The aim is to find the strain along [1-100] under uniaxial stress that gives La2O3 (P-3m1) a transverse strain of 0.351 %, to within 0.060 %. We run calculations with WC in SIESTA 5.4.2 to find it. The runs are limited to -1.5, -0.75, +0.75 and +1.5 %.

We begin with a run at +1.5 %. It gives -0.584 %. The result was too low, so the setting had to change. From physics, a crystal that is stretched in one direction usually shrinks across it. This points to -0.75 %, which gave 0.320 %. That is close enough to the target of 0.351 %. The search stops here.